Screening of point defects in crystals that contain antimony by substitution energy

Task: among 10 point defects in crystals that contain antimony, find one with a substitution energy of -0.15 eV ± 0.02 eV. Candidates are calculated one by one with PBEsol in CP2K 2026.2.

The distance to the site's neighbours of each candidate, taken from earlier calculations, is listed below.

```
candidate   crystal structure                                                                defect  mean distance to neighbours (Å)
KSb                    P2_1/c                                            Rb-doped, cell of 32 atoms                             3.82
AlBSb2                    R3m                                            Ga-doped, cell of 28 atoms                             2.59
GaIn4SbP4                 R3m                                             O-doped, cell of 30 atoms                             2.25
CaSb2                    Cmcm                                            Ge-doped, cell of 24 atoms                             3.07
InCdSbTe                  R3m                                            As-doped, cell of 28 atoms                             2.67
AlNi2AuSb2                R3m                                            Sn-doped, cell of 24 atoms                             2.57
ZrHfSbAs               P6_3mc                                            Ta-doped, cell of 32 atoms                             2.77
CdSnSb2                 I-42d  Au-doped, +0.75% biaxial strain in the (001) plane, cell of 32 atoms                             2.69
PtSb2                    Pa-3                                            Sn-doped, cell of 24 atoms                             2.76
AlGaIn2Sb4               Pmm2                                            Mg-doped, cell of 32 atoms                             2.80
```

In earlier results for point defects in crystals that contain antimony, the substitution energy is mostly higher where the distance to the site's neighbours is larger. This was taken as a guide for the search among point defects in crystals that contain antimony.

1. For Ta-doped ZrHfSbAs, taken first, the substitution energy is found to be 2.05 eV.
2. Since the result is too high, O-doped GaIn4SbP4 follows, its distance to the site's neighbours being smaller at 2.25 Å. It gives -0.92 eV.
3. Below target, hence a candidate with a larger distance to the site's neighbours: As-doped InCdSbTe (distance to the site's neighbours 2.67 Å) gives -0.13 eV.

This matches the target within the tolerance, and the search ends with this crystal.